**Share of Pb replaced by Cd as a control on the lattice parameter c of SnPb2S3 (P2_1/m)**

At which share of Pb replaced by Cd does the lattice parameter c of SnPb2S3 (P2_1/m) come to 9.7242 Å, within 0.0300 Å? We answer this with PBE calculations in VASP 6.6.1. Runs are available at 0, 25, 75 and 100 % and at no other setting.

We start at 75 % and obtain 9.9228 Å. Since the value exceeds the target and one run gives no direction, we add a run at 25 %. It returns 10.2378 Å. The wrong direction, then. A run on the other side, at 100 %, returns 9.7392 Å. The value is close enough to the target, so the search concludes after three runs.